To determine at which biaxial strain in the (0001) plane the effective electron mass of Hf4SeS7 (P3m1) comes to 0.566 mₑ (within 0.004 mₑ), we performed a series of r2SCAN+rVV10 calculations with VASP. Runs can be carried out only at -2.25, -1.5, -0.75 and 0 %, with no intermediate settings.

A first calculation at -0.75 % gives a value of 0.536 mₑ.

This falls below the target, so a second run at 0 % was needed to see which way to proceed, and it gives 0.568 mₑ.

Since this is within the tolerance, the search is complete after two runs.